The aim is to find the strain along [001] under uniaxial stress that brings the band gap of K2TaNbO6 (P4/mmm) to 2.820 eV, to within 0.002 eV. Each run is a calculation with HSE06 in the unnamed code. The crystal structures had been relaxed with PBE before these calculations. Calculations are available only at -2.4, -1.2, 0, +1.2 and +2.4 %.

At +1.2 %, the first calculation gives 2.765 eV. The value is too low, and a single run does not tell which direction to take, so a second run follows at 0 %, giving 2.807 eV.

The last step went the right way but not far enough, so the next run is at -1.2 %, further on. It gives 2.813 eV. A linear estimate from the two latest runs gives about -2.6 %. Running at -2.4 %, the closest available setting, yields 2.819 eV. The result is within the tolerance, and with that the search is complete after four runs.

The table below lists all of these runs in the order in which they were made.

```
strain (%),band gap (eV)
1.2,2.765
0,2.807
-1.2,2.813
-2.4,2.819
```